Of 9 point defects in crystals that contain boron, which reaches a change in volume per atom of 0.961 % (tolerance 0.200 %)? Each candidate is calculated in turn with r2SCAN in the unnamed code.

Known distance to the site's neighbours per candidate, taken from previous calculations:

```
candidate,crystal structure,defect,mean distance to neighbours (Å)
UReB4,Cmmm,"Hf-doped, cell of 24 atoms",2.7639
RuB2,Pmmn,"P-doped, cell of 24 atoms",2.0412
Mo3B2,P4/mbm,"Nb-doped, cell of 30 atoms",2.6416
BaB6,Pm-3m,"La-doped, cell of 56 atoms",3.1121
B,R-3m,"Sn-doped, cell of 48 atoms",2.1474
AlB2,P6/mmm,"P-doped, cell of 72 atoms",1.8572
MoB2,R-3m,"V-doped, cell of 24 atoms",2.3033
ScB2,P6/mmm,"Ga-doped, cell of 24 atoms",2.0079
FeCo3B4,Pm,"Ga-doped, cell of 32 atoms",2.2441
```

For point defects in crystals that contain boron, distance to the site's neighbours and change in volume per atom have mostly moved in opposite directions in earlier results: a larger distance to the site's neighbours, a smaller change in volume per atom. Candidates are picked accordingly. The first candidate, Hf-doped UReB4, gives -1.420 %. Since the value is below the target, Ga-doped FeCo3B4 follows, with its smaller distance to the site's neighbours of 2.2441 Å. It gives 1.730 %. A straight line through the last two results puts the target at a distance to the site's neighbours of about 2.3710 Å. Nearest among those left: V-doped MoB2 (2.3033 Å), giving -1.060 %. Search ended without a match after three runs. From the results so far and the search rule, the wanted crystal should have a distance to the site's neighbours between 2.2441 Å and 2.3033 Å, but no untried candidate falls in that range. Closest result: Ga-doped FeCo3B4, at 1.730 %.